## Search among crystals that contain selenium for a given density of states near the Fermi level

Among 9 crystals that contain selenium, one with a density of states near the Fermi level of 0.35 states/eV per atom, within 0.01 states/eV per atom, is sought. The density of states near the Fermi level is obtained with PBE+D3(BJ) in GPAW 26.7.0, one candidate per run. Earlier calculations give the volume per atom for every candidate, as shown in the following table.

| candidate | structure | volume per atom (Å³) |
|---|---|---|
| TaSnSe2S2 | P2/m | 22.767 |
| LiTi3Se6 | P-3m1 | 19.328 |
| TaMoSe2S2 | P-6m2 | 19.211 |
| HfPtSe4 | P-3m1 | 22.412 |
| TiPtSe2S2 | P3m1 | 20.050 |
| ReWSnSe6 | Cm | 21.333 |
| ReSnSe2S2 | P3m1 | 20.706 |
| ScNbSe2S2 | C2/m | 22.008 |
| TaNbPdSe6 | Cm | 21.164 |

The candidates are crystals that contain selenium. For such crystals that contain selenium, earlier results link a larger volume per atom with a lower density of states near the Fermi level in most cases. The choice relies on this link.

HfPtSe4 is calculated first and gives 0.13 states/eV per atom. The value falls short of the target, so the search moves to a smaller volume per atom. TiPtSe2S2, at 20.050 Å³, gives 0.35 states/eV per atom. With this result the target of 0.35 states/eV per atom is met, and the search stops after two runs.